Using GPAW and HSE06@PBE, we sought the share of As replaced by P at which the band gap of AlAsO4 (I-4) comes to 6.45 eV, with a tolerance of 0.07 eV. The geometries come from an earlier PBE relaxation. We can run at 0, 25, 50, 75 and 100 % and at no other setting.

Starting at 75 %, we obtain 6.76 eV. This exceeds the target, but a single run cannot show the direction. At 100 %, the second run yields 7.47 eV. That moved away from the target. Going the other way, to 50 %, gives 6.41 eV. That matches 6.45 eV within tolerance, so the search stops here, after three runs.